Steering the strain normal to the plane of CuPtSn2 (P-3m1) with the biaxial strain in the (0001) plane

At what biaxial strain in the (0001) plane does the strain normal to the plane of CuPtSn2 (P-3m1) reach −1.14 %, within 0.10 %? Calculations with PBEsol in VASP 6.6.1 answer the question. Runs were possible at a fixed set of values, namely -1.6, -0.8, +0.8 and +1.6 %.

A first run at −0.8 % returns 0.75 %.

The result is too high. Basic physics says that a crystal that is stretched in a plane usually gets thinner across it. This makes +1.6 % the sensible next setting. It returns −1.20 %.

This meets the target closely enough, and the search ends.

Interpolating between the calculated points gives about +1.526 % for exactly −1.14 %.